Question: which of 9 crystals that contain zinc has a minimum direct gap of 1.36 eV, within 0.08 eV? The minimum direct gap is calculated with LAK in VASP, one candidate at a time. For each candidate, the volume per atom from earlier calculations is as follows.

```
candidate            volume per atom (Å³)
ZnSn2O3 (C2/m)                      17.10
ZnCdTe2 (R3m)                       33.68
ZnCu2GeS4 (I-42m)                   19.45
MgZnTe2 (R3m)                       32.40
K2ZnH4 (I4/mmm)                     14.45
Mg3Ti2ZnSi2O12 (P1)                 11.16
Mg3ZnSe4 (P4/mmm)                   20.50
ZnSiP2 (P-4m2)                      19.42
ZnCdSe2 (R3m)                       26.95
```

Earlier results for crystals that contain zinc show that those with a larger volume per atom mostly have a smaller minimum direct gap. This guides the choice of candidates. The search begins with Mg3ZnSe4, for which the calculated minimum direct gap is 1.47 eV. Since the result exceeds the target, the search turns to ZnCdSe2, whose volume per atom is larger, at 26.95 Å³. Its result is 1.41 eV. With a deviation from 1.36 eV inside the tolerance, this crystal is the one sought.